# Setting the density of AgSbS2 (C2/c) by biaxial strain in the (100) plane

For AgSbS2 (C2/c), the biaxial strain in the (100) plane is varied until the density lies within 0.01 g/cm³ of 4.92 g/cm³. The density at each setting is calculated with r2SCAN in VASP. Runs are available only at -2.4, -1.2, 0, +1.2 and +2.4 %.

The search starts at +1.2 %, where the value is 4.98 g/cm³.

The last result is too high. Given that stretching a crystal usually lowers its density, the search continues with +2.4 %. The result there is 4.92 g/cm³.

The search is complete after two runs, since this value is within the tolerance.